# Search over share of La replaced by Lu for a chosen lattice parameter a of LaTe3 (single layer)

Target: a lattice parameter a of 4.3008 Å for LaTe3 (single layer), within 0.0060 Å. Calculations with PBE in VASP search over share of La replaced by Lu. Only the settings 0, 25, 50, 75 and 100 % are available for runs.

Starting at 50 % gives 4.3658 Å. The value exceeds the target, and the right direction is not yet clear. At 100 %, the result is 4.3049 Å. The result lies within tolerance, and the search is complete after two runs.